Finding the biaxial strain in the (0001) plane that gives AlInO3 (R3c) the in-plane stress we want

The question here is at which biaxial strain in the (0001) plane the in-plane stress of AlInO3 (R3c) reaches −9.49 GPa, within 0.90 GPa. We'll answer it with PBEsol calculations in VASP. The runs are limited to -2, -1, +1 and +2 %, with nothing in between.

At +1 %, the result is 4.48 GPa. So far the result is too high. The physics helps here: more stretching needs more tensile stress. Following that, we pick −2 %, which comes out at −9.87 GPa. This is close enough to −9.49 GPa, within the tolerance, so the search is done after two runs. Interpolated between the runs, the setting for exactly −9.49 GPa would be around −1.92 %.